I was looking for one among 11 crystals that contain carbon with a Young's modulus of 214 GPa, to within 20 GPa. Each candidate was calculated in turn in GPAW using LDA. Values of formation energy for all candidates were available from earlier calculations, as follows:

```
candidate    structure  formation energy (eV/atom)
Sc3InC           Pm-3m                      −0.766
SiSnC2           P-4m2                       0.345
ScAg3C           Pm-3m                       0.546
TaMoC2           P-6m2                      −0.259
YAg3C            Pm-3m                       0.505
Si3SnC4          P-43m                       0.080
SnC        zinc blende                       0.761
Hf3NbC4          Pm-3m                      −0.938
TiSiC2           P-4m2                      −0.011
ScB2C2          P4/mbm                      −0.452
ZrTaCN          P4/mmm                      −1.376
```

In earlier results for crystals that contain carbon, the Young's modulus was mostly lower when the formation energy was higher, which I used to pick the next candidate. I started with TaMoC2, which gave 485 GPa. Since the value was too high, I went for SnC, with a higher formation energy of 0.761 eV/atom. It came out at 230 GPa. With this crystal inside the tolerance, the search was complete after two runs.